For LiF (rock salt), the pressure is to be found at which the volume per atom comes to 7.103 Å³ ± 0.060 Å³. Each setting is calculated with PBEsol in VASP. Calculations are available only at the following settings: 0, 5, 10, 15 and 20 GPa.

At 0 GPa, the starting point, the calculation gives 8.018 Å³.

Because pressure lowers the volume per atom, a result that is too high tells us which side to search next. The protocol takes 10 GPa and obtains 7.205 Å³.

The change was in the right sense but too small. A run further along, at 15 GPa, returns 6.920 Å³.

The search ends without a match. Between 10 GPa and 15 GPa there is no further setting, and the target of 7.103 Å³ lies between their results. Neither is close enough. The nearer result belongs to 10 GPa, namely 7.205 Å³. Interpolating linearly, the target would be reached at about 11.8 GPa.